At what pressure does the lattice parameter b of CrCoBr4 (Cmmm) come to 8.20 Å, within 0.02 Å? To find out, we ran PBEsol calculations in Quantum ESPRESSO at several settings. The calculations can only be carried out at 0, 2, 4 and 6 GPa, so the answer has to come from among these settings.

Starting from 0 GPa, the result is 8.57 Å.

Our current value is too high. Physics points the way here: pressure usually shortens the lattice parameters. Following that, we moved to 4 GPa and obtained 8.31 Å.

A linear estimate based on the last two runs suggests about 5.7 GPa, so the next run is at 6 GPa, which comes out at 8.21 Å.

This meets the tolerance, and the search is finished.